# Finding the pressure at which PrO2 (fluorite) reaches a set density

For PrO2 (fluorite), the pressure is sought that brings the density to 7.43 g/cm³, within 0.02 g/cm³, using MS2 calculations in VASP. Calculations are available only at 0, 2, 4, 6 and 8 GPa.

A first calculation at 0 GPa returns 7.31 g/cm³.

The value so far is too low. Since pressure raises the density, the next run uses 4 GPa, which gives 7.49 g/cm³.

A straight line through the two latest results meets the target near 2.7 GPa, so the next run uses 2 GPa and gives 7.40 g/cm³.

The settings 2 GPa and 4 GPa are neighbours, and the target of 7.43 g/cm³ falls between their results. Neither is within tolerance. The best available is 2 GPa, with 7.40 g/cm³. Interpolation between the two suggests about 2.7 GPa.